The task is to find the pressure at which PHF2 (P2_12_12_1) has a band gap of 2.80 eV, allowing a deviation of 0.05 eV. To do so, we perform calculations with r2SCAN+D3(BJ) in GPAW 26.7.0. The calculations can be carried out only at the following settings: 0, 1.5, 3 and 6 GPa.

A first calculation is made at 0 GPa. The result is 3.37 eV.

Since the first run sat at the edge of the available settings and its value was too high, the remaining settings all lie on one side. Of these, 1.5 GPa is tried next and gives 3.04 eV.

If we draw a straight line through the last two runs, it meets the target at roughly 2.6 GPa. We therefore take the nearest available setting, 3 GPa, and obtain 2.81 eV.

The value agrees with the target of 2.80 eV within the tolerance, which concludes the search after three runs.